## Search over biaxial strain in the (001) plane for a target band gap of NaLiCl2 (P4/mmm)

At which biaxial strain in the (001) plane does the band gap of NaLiCl2 (P4/mmm) come to 5.468 eV, within 0.010 eV? Runs with WC in Quantum ESPRESSO were made to find out. The set of settings was fixed in advance at -4.5, -3, -1.5 and 0 %, so runs could be made at these values only.

The run at 0 % came first and gave 5.373 eV. With the first run already at the end of the available settings and its result too low, only one side was left to search. The run at -3 % followed and gave 5.552 eV. A straight line through the last two runs reached the target at about -1.6 %. The nearest setting available, -1.5 %, gave 5.462 eV. That met the target of 5.468 eV within the tolerance, so the search stopped.